This section searches 11 crystals of space group P2/m that contain oxygen for a maximum atomic spin moment of 0.481 μB, within 0.090 μB. Calculations are done individually with VASP, using PBEsol.

Values of mean nearest-neighbour distance for each candidate, from earlier calculations, are listed below.

| candidate | mean nearest-neighbour distance (Å) |
|---|---|
| FeCoO2 | 2.0906 |
| V3WO8 | 1.9069 |
| TaFeSe2O2 | 2.1665 |
| TaFeS2O2 | 2.1071 |
| SrFeCuO3 | 1.9343 |
| HfNb2VO8 | 1.9898 |
| V3MoO8 | 1.9103 |
| TiV3O8 | 1.9027 |
| HfTi2VO8 | 1.9520 |
| HfV3O8 | 1.9165 |
| TiCu3O4 | 1.8570 |

In earlier results for crystals of space group P2/m that contain oxygen, mean nearest-neighbour distance and maximum atomic spin moment mostly increase together. Candidates are chosen accordingly.

1. FeCoO2 is calculated first and gives 3.433 μB.
2. Above target. Next is TiCu3O4, with a smaller mean nearest-neighbour distance (1.8570 Å). Result: 0.498 μB.

The result matches the target, which identifies this crystal as the one sought and ends the search.